Here the search runs over 14 crystals of two elements: the aim is a density of 6.20 g/cm³, within 0.30 g/cm³, and each candidate is calculated on its own with PBE in GPAW 26.7.0.

Each candidate comes with a known mean atomic mass, listed here:

\begin{tabular}{lrr}
\hline
candidate & structure & mean atomic mass (u) \\
\hline
WMo7 & P2/m & 106.9 \\
SnC & P6\_3mc & 65.4 \\
PtW3 & Cu3Au type & 186.7 \\
TiC & WC type & 29.9 \\
Si3Ge5 & P-43m & 55.9 \\
CuAs2 & Pnnm & 71.1 \\
Fe2P & antifluorite & 47.6 \\
GaBi & zinc blende & 139.4 \\
Si4Ge & Cm & 37.0 \\
KO & P-62m & 27.5 \\
Si7Sn & P-43m & 39.4 \\
MgTe & wurtzite & 76.0 \\
Sr7Mg & P-6m2 & 79.7 \\
BaSi & Cmcm & 82.7 \\
\hline
\end{tabular}

Earlier results for crystals of two elements show that those with a higher mean atomic mass mostly have a higher density as well, which helps to guide the choice.

First up is WMo7: its density comes out at 11.23 g/cm³. The last result is too high. Going to a lower mean atomic mass means Si3Ge5, with 55.9 u, and its result is 4.12 g/cm³. Joining the last two results with a straight line gives a mean atomic mass of about 70.8 u for the target, and among the remaining crystals CuAs2 (71.1 u) lies nearest. Its result is 6.40 g/cm³. This crystal is the one the search set out to find.